The question is at which pressure the electronic permittivity of LiBO2 (P2_1/c) reaches 2.658, within 0.010. I answered it with PBEsol calculations in VASP 6.6.1. Only the following settings are available for the runs: 0, 2, 4 and 6 GPa.

At 2 GPa the result is 2.751. Too high, but a single run doesn't show the trend. A second run at 6 GPa gives 2.918.

Drawing a straight line through the last two points puts the target near -0.2 GPa. The closest setting I can use is 0 GPa, and it gives 2.654. That meets the target within the tolerance, and the search ends here.

To keep things easy to follow, all runs are collected below in the order they were done.

```
pressure (GPa)  electronic relative permittivity
2                                          2.751
6                                          2.918
0                                          2.654
```